Calculations with PET-OMat-S in UPET, carried out for one candidate at a time, are used to find which of 11 crystals that contain silver has an elastic constant C12 of 69.0 GPa within 2.0 GPa. Values of volume per atom for the candidates, obtained in earlier calculations, are collected in the table below.

```
candidate,structure,volume per atom (Å³)
AlCu3Ag,R3m,13.815
ScAlCdAg,F-43m,19.245
MgInAg2,Heusler,19.241
InAgO2,R-3m,15.383
CoAg2SiTe4,I-4,29.658
SrAg4SbP,R3m,22.122
Ni3Ag4Ir,R3m,14.693
MgGa2AgGe2,P3m1,19.748
InAg9Sn2,P-6m2,19.819
NiAgSn,I4/mmm,17.246
Ca3Ag3As2P,P-6,21.312
```

Earlier results for crystals that contain silver show that those with a larger volume per atom mostly have a lower elastic constant C12. This trend guides the choice of candidates.

The search begins with NiAgSn, whose elastic constant C12 comes out as 100.4 GPa. This is too high, so a crystal with a larger volume per atom is taken next: SrAg4SbP, whose volume per atom is 22.122 Å³. It gives 56.0 GPa. By a linear estimate, the target corresponds to a volume per atom of about 20.694 Å³. Ca3Ag3As2P, whose volume per atom of 21.312 Å³ is nearest among the remaining candidates, yields 34.1 GPa. Contrary to the guide, the result for Ca3Ag3As2P lies further from the target. The volume per atom alone does not decide the outcome, so the search proceeds. As the result falls short of the target, the next candidate has a smaller volume per atom. This is MgInAg2, at 19.241 Å³, which gives 67.6 GPa. With its result inside the tolerance, this crystal is the one sought, and no further candidates are examined.